**Finding the strain along [010] under uniaxial stress at which Sc4In3N7 (C2/m) reaches a target transverse strain**

In this protocol the strain along [010] under uniaxial stress is varied until the transverse strain of Sc4In3N7 (C2/m), calculated with PBE in VASP, matches -0.582 % within 0.060 %. Within the present set of calculations, the setting can take only the values -2, -1, +1 and +2 %, and values in between are not accessible.

A first calculation at +1 % gives a value of -0.277 %. As the current result is too high and a crystal that is stretched in one direction usually shrinks across it, the search continues on the side this indicates, with +2 %. That run gives -0.540 %. Since this falls inside the tolerance, the search ends, after two runs in total.